Which of 12 films that contain magnesium has a band gap of 2.522 eV, within 0.100 eV? The band gap is calculated with PBE in VASP for one candidate at a time.

The table below lists the mean nearest-neighbour distance of every candidate, taken from earlier calculations.

| candidate | crystal structure | film | mean nearest-neighbour distance (Å) |
|---|---|---|---|
| MgAl(11-20) | – | 9 Å, Mg at the surface | 2.8828 |
| MgGeO3(001) | C2/m | 11.8 Å | 1.8753 |
| CaMg2Sb2(0001) | P-3m1 | 7.6 Å | 2.8846 |
| LiMg2(0001) | P6_3/mmc | 7.6 Å | 3.1034 |
| MgZn3SeS3(11-20) | R3m | 3.9 Å | 2.2996 |
| MgPtSb(110) | half-Heusler | 4.5 Å | 2.5981 |
| MgPb(110) | P4/mmm | 10.4 Å | 3.2348 |
| MgSiAs2(010) | Pna2_1 | 8.4 Å | 2.4006 |
| MgSiN2(110) | I-42d | 9.8 Å | 1.8063 |
| MgWO4(001) | P2/c | 5.0 Å | 1.8182 |
| MgZn4Te5(11-20) | R3m | 8.8 Å | 2.6455 |
| MgHfN2(110) | I-42d | 6.9 Å | 2.0168 |

For films that contain magnesium, earlier results indicate that the mean nearest-neighbour distance and the band gap mostly move in opposite directions: a larger mean nearest-neighbour distance tends to accompany a smaller value of band gap. The choice of candidates follows this.

First, MgAl(11-20) is calculated, giving a band gap of 0.000 eV. Too low a value calls for a smaller mean nearest-neighbour distance, so MgHfN2(110) (2.0168 Å) follows. It gives 1.124 eV. To raise the value, the next candidate is MgSiN2(110), with a smaller mean nearest-neighbour distance of 1.8063 Å. Its result is 2.559 eV. This is the crystal that was looked for, and the search ends.